# Screening crystals of two elements by mean nearest-neighbour distance

The task is to find which of 11 crystals of two elements has a mean nearest-neighbour distance of 2.1155 Å, give or take 0.0400 Å. Each candidate is calculated in turn with PET-MAD-S 1.6, using UPET.

The mean atomic mass of every candidate is already known and is listed in the table below.

```
candidate,structure,mean atomic mass (u)
V3Sb,Pm-3n,68.6
TcN,rock salt,55.5
YHg,CsCl type,144.7
CsO,Immm,74.5
MgIn,Amm2,69.6
MnCu,R-3m,59.2
GaCo,CsCl type,64.3
LaAg,CsCl type,123.4
ZrRu,CsCl type,96.1
CuW,P4/nmm,123.7
WP2,Cmc2_1,81.9
```

Previous results for crystals of two elements point to a pattern. Those with a higher mean atomic mass tend to have a larger mean nearest-neighbour distance, and this pattern steers the search. The first candidate is MnCu, whose mean nearest-neighbour distance comes out at 2.4374 Å. The result is above the target. Turning to a crystal with a lower mean atomic mass, we pick TcN (55.5 u) and get 2.1395 Å. The calculation for TcN gives 2.1395 Å, close enough to 2.1155 Å, and the search ends after two runs.